For 11 crystals of two elements, the maximum atomic spin moment is computed candidate by candidate with TPSS in VASP 6.6.1 until one reaches 0.97 μB within 0.10 μB. The calculations used structures relaxed at the PBEsol level. From earlier calculations, the candidates have the following densities of states near the Fermi level:

```
candidate           DOS within 0.2 eV of the Fermi level (states/eV per atom)
CoRu (R-3m)                                                              1.29
FePd3 (Cu3Au type)                                                       0.83
Ni3Pd (Pmmm)                                                             1.48
FePd (NiAs type)                                                         0.77
MnNi3 (Cu3Au type)                                                       0.88
MnAu3 (Cmmm)                                                             0.42
FeCo (R-3m)                                                              0.96
CoAg (WC type)                                                           0.67
NiPd (P-3m1)                                                             1.80
FePt3 (Cmmm)                                                             0.94
FeCo3 (Pmm2)                                                             1.05
```

Among crystals of two elements, previous calculations indicate that those with a higher density of states near the Fermi level mostly have a smaller maximum atomic spin moment, which is used to select the next candidate. The first calculation, for FePd3, yields 3.27 μB. Since the result is too high, the next candidate has a higher density of states near the Fermi level. Ni3Pd, with 1.48 states/eV per atom, gives 0.72 μB. Assuming a straight line through the last two results, the target lies at a density of states near the Fermi level of about 1.42 states/eV per atom. CoRu (1.29 states/eV per atom) is closest and yields 1.01 μB. This crystal is therefore identified as the one sought, and no further candidates are examined.